Biaxial strain in the (001) plane needed to reach a target density of states near the Fermi level in Ti2AlCu (Pmmm)

At which biaxial strain in the (001) plane does the density of states near the Fermi level of Ti2AlCu (Pmmm) reach 0.94 states/eV per atom, within 0.01 states/eV per atom? This is answered here by calculations with optB88-vdW in SIESTA. Calculations are available only at the following settings: -1.5, 0, +1.5 and +3 %.

The first run, at +1.5 %, gives 0.86 states/eV per atom. The value falls short of the target, but from one run the direction cannot be known. A second run at 0 % gives 0.89 states/eV per atom. A straight line through the last two runs reaches the target at about −2.5 %. The nearest available setting is −1.5 %, which gives 0.94 states/eV per atom. This is within the tolerance, so the search ends here.